Density of BaSrHfTiO6 (Pmmm) as a function of biaxial strain in the (100) plane

This section finds, by PBEsol calculations in the unnamed code, the biaxial strain in the (100) plane at which the density of BaSrHfTiO6 (Pmmm) comes within 0.020 g/cm³ of 6.824 g/cm³. Calculations are available only at -2, -1, 0, +1 and +2 %.

Starting at 0 %, the value obtained is 6.928 g/cm³.

It is known that stretching a crystal usually lowers its density. As the value so far is too high, the search continued with +2 %. The result was 6.727 g/cm³.

A straight line through the last two runs reaches the target at about +1.0 %. The nearest available setting is +1 %, which gives 6.827 g/cm³.

This is within the tolerance of the target, and the search ends.

The following table lists all runs, ordered by time of execution.

```
strain (%)	density (g/cm³)
0	6.928
2	6.727
1	6.827
```